**Finding the biaxial strain in the (0001) plane that gives Zn3Te2Se (P3m1) the wanted volume per atom**

For Zn3Te2Se (P3m1), we search for the biaxial strain in the (0001) plane that gives a volume per atom of 27.3 Å³ within 0.1 Å³, calculating each setting with r2SCAN in VASP 6.6.1. Keep in mind that calculations are available only at -2, -1, 0, +1 and +2 %, so the answer has to be one of these settings.

A first run at 0 % gives 26.6 Å³. So far the result is too low. Recall that stretching a crystal usually gives it more volume. Following that, we try +2 % next and obtain 27.4 Å³. This meets the target of 27.3 Å³ within the tolerance, so no further runs are needed. If we interpolate between the runs, we expect precisely 27.3 Å³ at about +1.75 %.